Among 12 films with (010) faces, we look for one with an ionisation energy within 0.200 eV of 7.625 eV. Calculations with HSE06@PBE in GPAW are run for one candidate at a time. The structures used here come from an earlier relaxation with r2SCAN.

Earlier calculations give the band gap of each candidate, as listed in the table below.

```
candidate        crystal structure    film  band gap (eV)
NaNO2(010)                    Imm2  10.8 Å            3.9
GaAlN2(010)                     Cm   4.7 Å            2.8
Ba3P4(010)                    Fdd2   9.2 Å            1.2
Al6SbAs3P2(010)                 Cm  12.1 Å            2.1
AlGa2As2P(010)                  Cm   4.0 Å            2.5
Ge2SiN4(010)                P2_1/m   4.5 Å            1.7
Al2InSb3(010)                 Imm2  20.2 Å            1.2
SiGeO4(010)                   Cmmm   6.1 Å            4.5
MgZn2Se3(010)                 Imm2  18.3 Å            2.9
In2O3(010)                    Pbcn   5.5 Å            2.0
InI(010)                      Cmcm  12.4 Å            2.1
CaF2(010)                   Pmc2_1   4.2 Å            8.4
```

Among films with (010) faces, a larger band gap mostly goes with a higher ionisation energy, according to earlier results. We use this to choose the next candidate.

1. The first candidate is SiGeO4(010), with an ionisation energy of 9.306 eV.
2. Too high. A smaller band gap should help, so the next candidate is GaAlN2(010), with a band gap of 2.8 eV. It gives 6.288 eV.
3. From a straight line through the two latest results, we expect the target near a band gap of 3.6 eV. The nearest remaining candidate is NaNO2(010), with 3.9 eV, which gives 7.566 eV.

The search is therefore complete after three runs, and this crystal is the answer.